To determine the strain along [001] under uniaxial stress at which CdS (zinc blende) attains a uniaxial stress of 0.198 GPa, within 0.020 GPa, a series of rVV10 calculations was carried out in VASP. Calculations are available only at -1, -0.5, +0.5 and +1 %, so the search is confined to these settings.

Starting at +1 %, the calculation gives 0.243 GPa. It is known that more stretching needs more tensile stress. As the result so far was too high, the search continued with −0.5 %, yielding −0.113 GPa. As the target lies between the results for −0.5 % and +1 %, the intermediate setting +0.5 % was calculated, with the result 0.120 GPa. Between +0.5 % and +1 %, two adjacent settings among those available, the result passes through the target of 0.198 GPa without either one falling within the tolerance. Of these, +1 % is closer, at 0.243 GPa, and linear interpolation suggests the target would be met at about +0.82 %.